Using VASP at the PBEsol level, we search for the share of Nb replaced by Ta at which the lattice parameter a of Nb (bcc) equals 3.279 Å within 0.001 Å. Runs could be performed exclusively at 0, 25, 50, 75 and 100 %, and no intermediate settings were considered.

We begin at 100 %, which gives 3.282 Å.

A result that is too high at the outermost setting leaves only one direction open. The subsequent run therefore used 75 %, for which the value was 3.279 Å. The value thus meets the target of 3.279 Å within the stated tolerance, and the search ends here after two runs.